PET-OMat-S calculations in UPET 0.3.1 locate the biaxial strain in the (111) plane that gives Be4Se3S (P-43m) a mean nearest-neighbour distance of 2.1505 Å, within 0.0020 Å. The available runs cover -3, -2, -1 and 0 % and no settings in between.

A first calculation at 0 % returns 2.1791 Å. The current result is too high, and stretching a crystal usually moves its atoms apart. The search therefore tries −1 % next and obtains 2.1653 Å.

A straight line through the last two runs reaches the target at about −2.1 %. The nearest available setting is −2 %, which gives 2.1516 Å. This is close enough to 2.1505 Å to meet the tolerance, so no further runs follow.